Out of 16 crystals of three elements, which one has a transverse speed of sound of 3.363 km/s (within 0.100 km/s)? To find out, we calculated the transverse speed of sound for the candidates one after the other, using PBEsol in the unnamed code.

Earlier calculations give us the mean nearest-neighbour distance of each candidate, listed in the following table.

```
candidate	structure	mean nearest-neighbour distance (Å)
MgNiO3	R-3	1.887
Mn4Co3Pt	P4/mmm	2.473
RbMnF3	cubic perovskite	2.278
In6SbAs5	P3m1	2.647
Si5GeSn2	Cmm2	2.440
Y3Sc4N7	R-3m	2.300
Ta6AlNi	Pm-3	2.602
CuAgPt	half-Heusler	2.508
ScPdSi	P-62m	2.588
Ti3TaCu2	P4/mmm	2.693
HfTaSi	Fmmm	2.643
CaGeO3	cubic perovskite	2.024
NbCo4Mo	C2/m	2.490
Ni3PtAs8	R-3	2.378
BaAlGe	P-6m2	2.855
AlCuRh2	Pmm2	2.569
```

To pick candidates, we used a trend from earlier results for crystals of three elements. There, a larger mean nearest-neighbour distance mostly comes with a lower transverse speed of sound.

The first candidate is Mn4Co3Pt, and its transverse speed of sound comes out as 3.191 km/s. That falls short of the target. Moving to a smaller mean nearest-neighbour distance, we tried Si5GeSn2 at 2.440 Å, which gives 3.354 km/s. So this is the crystal we were looking for.